## Search of crystals that contain selenium for a crystal of given band gap

This brief looks among 11 crystals that contain selenium for one with a band gap of 1.24 eV, with a tolerance of 0.03 eV. Runs use r2SCAN in VASP, one candidate at a time. I used structures that had already been relaxed with HSE06+D3.

Each candidate's mean atomic mass is known in advance. The table gives it.

| candidate | structure | mean atomic mass (u) |
|---|---|---|
| Bi3Sb3Te3Se4S2 | P1 | 117.00 |
| As2Se3 | C2/m | 77.35 |
| BiSb5Te3Se4S2 | P1 | 105.37 |
| Bi2Se2S | R-3m | 121.59 |
| Bi4Sb2Te3Se4S2 | P-1 | 122.82 |
| Bi6Te3Se4S2 | Cm | 134.45 |
| AlIn3Se4 | Cm | 85.92 |
| MoSe2 | P6_3/mmc | 84.63 |
| Al2Se5 | C2/m | 64.12 |
| Mg2Al2Se5 | P-3m1 | 55.27 |
| GaSe | R3m | 74.35 |

Earlier results for crystals that contain selenium show that those with a higher mean atomic mass mostly have a smaller band gap. I use this to guide the choice.

1. Starting with Mg2Al2Se5, I obtain 1.89 eV.
2. Above the target, so the next candidate should have a higher mean atomic mass. BiSb5Te3Se4S2, at 105.37 u, gives 0.89 eV.
3. Drawing a straight line through the last two points, I expect the target at a mean atomic mass of roughly 87.84 u. I pick AlIn3Se4 (85.92 u) and get 1.23 eV.

It matches the target of 1.24 eV, and I stop after three runs.